Calculations with PBE in CP2K are used to locate the strain along [110] under uniaxial stress at which the volume per atom of AlPd (CsCl type) reaches 14.605 Å³ to within 0.007 Å³. Runs are limited to -1.6, -0.8, 0, +0.8 and +1.6 %, and no intermediate settings are available.

A first calculation is made at +1.6 % and gives 14.742 Å³. So far the value is too high. It is known that stretching a crystal usually gives it more volume. The search therefore moves to +0.8 %, which gives 14.701 Å³. From the last two runs, a linear estimate puts the target at roughly -1.07 %. The run at -0.8 %, the nearest available setting, gives 14.634 Å³. A straight line through the last two runs reaches the target at about -1.49 %. The nearest available setting is -1.6 %, which gives 14.605 Å³. This agrees with the target of 14.605 Å³ within the tolerance, and the search ends after four runs.